Identification of a crystal with a target transverse speed of sound among crystals of space group P4/mmm

Calculations with MACE-MPA-0 in MACE 0.3.16 are used to search 9 crystals of space group P4/mmm for one with a transverse speed of sound of 4.62 km/s, within 0.03 km/s. Only one candidate is calculated at a time.

Earlier calculations give the volume per atom of the candidates, which is tabulated below.

| candidate | volume per atom (Å³) |
|---|---|
| HfTiC2 | 11.57 |
| SrCdO2 | 15.57 |
| TiTaPb2O6 | 13.27 |
| NaSrGa6 | 21.57 |
| NbWSiC | 13.43 |
| Sc2GaCo | 17.00 |
| Hf2MnNi | 15.85 |
| Co2NiPt | 12.31 |
| CoRuMo2 | 13.99 |

The selection is guided by earlier results for crystals of space group P4/mmm, in which a larger volume per atom mostly accompanies a lower transverse speed of sound.

1. Hf2MnNi is calculated first. The result is 2.29 km/s.
2. The value lies below the target. A candidate with a smaller volume per atom is therefore needed, and HfTiC2, with 11.57 Å³, is calculated, giving 4.61 km/s.

The search is concluded here, as this crystal gives the required value.